Let us find the pressure at which CaAg2S2 (P-3m1) reaches a median optical transition energy of 6.93 eV, to within 0.01 eV. We try settings one at a time, calculating each with VASP at the r2SCAN (shifted to the G0W0@HSE06 gap) level. Only the settings 0, 5, 10 and 20 GPa are open to us, so we work with these.

We start at 0 GPa. The result is 6.70 eV. We began at one end of the range and got a value below the target. The search can only continue in one direction now. Trying 10 GPa gives 6.88 eV. We moved in the right direction, just not far enough. The next run, at 20 GPa, gives 6.92 eV. That is close enough to the target of 6.93 eV, and we can stop.